For Mg2GeSnN4 (Pc), the biaxial strain in the (001) plane that gives a minimum direct gap of 1.53 eV, within 0.01 eV, is sought with PBE+D3(BJ) calculations in VASP. Available settings for runs: -1, 0, +1 and +2 %, and none in between.

The search starts at 0 % and gets 1.76 eV.

One run cannot tell which way lowers the value. A run at -1 % gives 1.78 eV.

The value moved away from the target, so the search turns to +1 %: 1.66 eV.

Right direction, too short a step. The next run, at +2 %, gives 1.53 eV.

That is close enough to 1.53 eV, within tolerance, so no further run is made.